**A target longitudinal speed of sound among crystals that contain hafnium**

Here 11 crystals that contain hafnium are searched for a longitudinal speed of sound of 6.8 km/s, within 0.1 km/s, with one candidate at a time calculated by SevenNet-0 in SevenNet 0.13.0.

The table below summarises the mean nearest-neighbour distance of the candidates, known from earlier calculations.

| candidate | mean nearest-neighbour distance (Å) |
|---|---|
| HfTaC (R3m) | 2.23 |
| Na2Hf3Cl8 (R-3m) | 2.63 |
| HfSnSO2 (P4/mmm) | 2.32 |
| Sr2HfTiO6 (P4/m) | 2.13 |
| Hf2TaWC4 (C2/m) | 2.24 |
| Zr4HfP3C2 (R-3m) | 2.47 |
| Sr2HfSnO6 (P4/m) | 2.19 |
| Zr2HfN3 (P2/m) | 2.27 |
| ZrHf3N4 (Imm2) | 2.26 |
| Hf2Ti2NbC5 (Imm2) | 2.24 |
| HfTiSiGeO8 (I-4m2) | 1.76 |

Among crystals that contain hafnium, a larger mean nearest-neighbour distance has mostly gone with a lower longitudinal speed of sound in earlier results, and this guides the search.

The search starts with HfSnSO2, which gives 5.4 km/s. The value falls short, so the choice falls on a smaller mean nearest-neighbour distance: Sr2HfTiO6 (2.13 Å) yields 6.8 km/s. Since this is within the tolerance of the target value, this crystal is the one that was looked for, found after two runs.